The task for Co3S4 (Fd-3m) is to find the biaxial strain in the (001) plane that brings its volume per atom to 14.54 Å³, within 0.01 Å³, using MACE-MPA-0 calculations in MACE 0.3.16. Available settings for the runs: 0, +0.5, +1 and +1.5 %, and no others.

Run 1, at 0 %, comes out at 14.29 Å³. Current result is too low, and stretching a crystal usually gives it more volume. That points to +1 %, which comes out at 14.46 Å³. Drawing a straight line through the two latest results puts the target at about +1.47 %, so +1.5 % is used as the nearest available setting. Result: 14.54 Å³. That is within tolerance, so the search stops here.